Target volume per atom for ZrTiO4 (P-4m2): a scan over pressure

The target is a volume per atom of 10.72 Å³ for ZrTiO4 (P-4m2), with a tolerance of 0.03 Å³. The setting varied is the pressure. Each run uses SevenNet-0 in SevenNet. Calculations could be carried out at 0, 2, 4, 6 and 8 GPa and at no other settings.

The first run, at 0 GPa, gives 10.89 Å³. The result so far is too high. It is known that pressure lowers the volume per atom. The next run therefore uses 4 GPa. It gives 10.59 Å³. A straight line through the last two runs reaches the target at about 2.3 GPa. The nearest available setting is 2 GPa. It gives 10.73 Å³. This value meets the target of 10.72 Å³ within the tolerance. The search is complete.